We look for the pressure that brings the lattice parameter a of ScGa2InO6 (P3m1) to 3.293 Å (tolerance 0.002 Å), calculating with PBEsol in VASP. Only the settings 0, 2, 4 and 6 GPa are available for runs.

We start at 0 GPa and obtain 3.315 Å. The current result is too high, and pressure usually shortens the lattice parameters. The search therefore moves to 4 GPa and obtains 3.294 Å. This meets the target of 3.293 Å within tolerance, and the search ends after two runs in total.